**Selecting among crystals of space group I4_1/amd a crystal with a prescribed formation energy**

Using PBE in SIESTA 5.4.2, the formation energy is calculated for one candidate after another, in order to find which of 13 crystals of space group I4_1/amd reaches -2.498 eV/atom within 0.090 eV/atom.

The volume per atom of each candidate is known from earlier calculations and is listed below.

```
candidate	volume per atom (Å³)
NbS2	19.387
NaBiS2	24.321
VO2	11.005
ZnCr2O4	10.522
ScPO4	10.826
Cr2CuO4	10.351
RuO2	12.299
SiO2	8.920
NaBiO2	15.486
RhO2	12.253
TiAl2	15.992
NaLuO2	13.204
TiO2	11.711
```

The choice is guided by earlier results for crystals of space group I4_1/amd: where the volume per atom is larger, the formation energy is mostly higher as well.

Starting with NbS2, the calculated formation energy is -0.972 eV/atom.

Since the value is too high, a candidate with a smaller volume per atom is chosen, namely RuO2 (12.299 Å³). The calculation gives -0.873 eV/atom.

Against the rule of thumb, the result for RuO2 lies further from the target. Evidently the volume per atom does not account for everything, and the search goes on. To lower the result, the search moves to a smaller volume per atom: SiO2, with 8.920 Å³, gives -2.479 eV/atom.

The search is thus complete: this crystal meets the requirement within the tolerance.